Matching a target lattice parameter c in HfSi (Pnma) through the share of Hf replaced by Nb

Using PET-OMat-S in UPET 0.3.1, I searched for the share of Hf replaced by Nb at which HfSi (Pnma) has a lattice parameter c of 5.245 Å, within 0.003 Å. The available runs are at 0, 6.25, 12.5 and 25 %, and computing at any other setting was not possible.

At 25 %, the first calculation comes out at 5.192 Å. With the first run at the end of the range already too low, the search could only move one way. Running 6.25 % gave 5.233 Å. The last two results, joined by a straight line, hit the target at roughly 0.8 %. So next is 0 %, giving 5.246 Å. With that, the target is met within tolerance and no further runs are needed.